This record asks which of 9 crystals that contain antimony has a maximum zone-centre phonon frequency without LO shift of 323.8 cm⁻¹, to within 5.0 cm⁻¹. The maximum zone-centre phonon frequency without LO shift is calculated for one candidate at a time with PET-OMat-S+D3(BJ) in UPET.

The candidates and their bulk moduli, as obtained in earlier calculations, are as follows:

```
candidate	bulk modulus (GPa)
Al2Ga2InSb5 (R3m)	49.6
Bi3Sb5 (R3m)	38.4
GaIn2SbAs2 (Cm)	51.8
SnSb2Te2Se2 (R3m)	36.9
BiSbI6 (R3)	11.2
Sb2Se3 (R-3m)	40.5
NaLaMg4Sb4 (P2/m)	41.9
CsMgSb (P4/nmm)	20.7
CsHgSb (P6_3/mmc)	21.1
```

Among crystals that contain antimony, a higher bulk modulus has mostly gone with a higher maximum zone-centre phonon frequency without LO shift in earlier results. The search used this as a guide. A first calculation for Sb2Se3 returns 207.9 cm⁻¹. The value is below the target, so Al2Ga2InSb5 is chosen for its higher bulk modulus of 49.6 GPa. Its result is 324.6 cm⁻¹. As this is close enough to the target of 323.8 cm⁻¹, no further crystals were examined.